A target substitution energy among point defects in crystals that contain cadmium

Which of these 11 point defects in crystals that contain cadmium has a substitution energy of 1.688 eV, within 0.100 eV? We find out by calculating one candidate after another with r2SCAN+D3(BJ)-ATM in the unnamed code.

From earlier calculations, the change in volume per atom of each candidate is already known:

```
candidate   crystal structure                      defect  change in volume (%)
CdCu2GeS4              Pmn2_1  As-doped, cell of 32 atoms                 0.923
CdCN2                    R-3m  Al-doped, cell of 64 atoms                 1.387
Mg3Cd3Se5S               P3m1   P-doped, cell of 48 atoms                -0.607
CdSe                rock salt  Cu-doped, cell of 32 atoms                -0.826
CdCu2SnSe4              I-42m  Ge-doped, cell of 32 atoms                -1.519
In4CdP4S                  R3m  Ge-doped, cell of 40 atoms                -0.537
CdSnO3                   Pnma  Ge-doped, cell of 40 atoms                -1.866
CdSiAs2                 I-42d  Au-doped, cell of 40 atoms                -0.632
Cd3SeS2                    Cm   P-doped, cell of 36 atoms                -0.717
Li2CdGeSe4              I-42m  Zn-doped, cell of 40 atoms                -1.222
Mg2ZnCdO4              P4/mmm   P-doped, cell of 32 atoms                 4.690
```

Earlier results on point defects in crystals that contain cadmium link the two properties. Where the change in volume per atom is larger, the substitution energy is mostly higher as well, and this guides which candidate to try. The first crystal calculated is P-doped Cd3SeS2. Result: 2.429 eV. The result is above the target, so we move to a smaller change in volume per atom. Ge-doped CdCu2SnSe4 has -1.519 % and gives 0.330 eV. On a straight line through the last two points, the target needs a change in volume per atom of roughly -1.000 %. Nearest among those left: Cu-doped CdSe, at -0.826 %. It gives 1.669 eV. This is the crystal that was sought, with a value matching 1.688 eV.